Matching a required band gap within a set of crystals that contain gallium

Among 13 crystals that contain gallium, a crystal with a band gap of 2.717 eV, within 0.100 eV, was sought. Candidates were calculated one after another using PBEsol in ABINIT. The following values of mean nearest-neighbour distance, one per candidate, came from earlier calculations.

| candidate | mean nearest-neighbour distance (Å) |
|---|---|
| GaInSb2 (R3m) | 2.694 |
| Sc3AlGa4P8 (Fmm2) | 2.404 |
| GaHO2 (P2_13) | 1.376 |
| Lu2GaInO6 (P-3m1) | 2.133 |
| GaAl3N4 (P-43m) | 1.905 |
| GaInAs2 (R3m) | 2.499 |
| AlGa3SbAs2P (Pm) | 2.437 |
| YGaO3 (cubic perovskite) | 2.050 |
| GaBP2 (R3m) | 2.070 |
| AlGa3As2P2 (Pm) | 2.381 |
| Ga4Bi2SbP (I-42m) | 2.512 |
| Ca2TaGaO6 (I4/m) | 2.053 |
| Al2GaInSbAs3 (Amm2) | 2.496 |

Earlier results for crystals that contain gallium showed that those with a larger mean nearest-neighbour distance mostly had a smaller band gap. This guided the choice of candidates. For the first candidate, GaAl3N4, the calculated band gap was 3.317 eV. The result was above the target, so the next candidate had a larger mean nearest-neighbour distance. This was YGaO3 (2.050 Å), which gave 2.752 eV. Its result lay close enough to the target of 2.717 eV, so this was the crystal that was looked for.